# Data for crystals that contain lead: locating a given density of states near the Fermi level

This section records a search among 10 crystals that contain lead for one with a density of states near the Fermi level of 0.114 states/eV per atom, with a tolerance of 0.010 states/eV per atom. Candidates are calculated one after another with PBE using CP2K 2026.2. Before these calculations, the crystal structures were relaxed with rev-vdW-DF2. The search is guided by the mean atomic mass, known for all candidates and given below.

| candidate | mean atomic mass (u) |
|---|---|
| GePbSe3 (R3m) | 103.3 |
| ZnSiPb2O5 (P3m1) | 65.3 |
| SnPbSe3 (R3m) | 112.6 |
| WPbTe2S2 (P3m1) | 118.4 |
| GePb2C3 (P3m1) | 87.2 |
| TiPbTeO2 (Pmm2) | 82.9 |
| TiNbPb2O6 (Pmm2) | 65.1 |
| SiPbSe3 (R3m) | 94.4 |
| Ge2SnPbTe5 (P3m1) | 123.2 |
| Cr2GePbO6 (P4mm) | 48.0 |

The choice is guided by earlier results for crystals that contain lead: within that group, those with a higher mean atomic mass mostly show a higher density of states near the Fermi level. Beginning with SnPbSe3, the result is 0.283 states/eV per atom. Too high, so the search moves to a lower mean atomic mass. GePb2C3, at 87.2 u, yields 0.230 states/eV per atom. The result is above the target, which points to a crystal with a lower mean atomic mass. ZnSiPb2O5, whose mean atomic mass is 65.3 u, gives 0.119 states/eV per atom. This is the crystal sought, as its value is close enough to 0.114 states/eV per atom.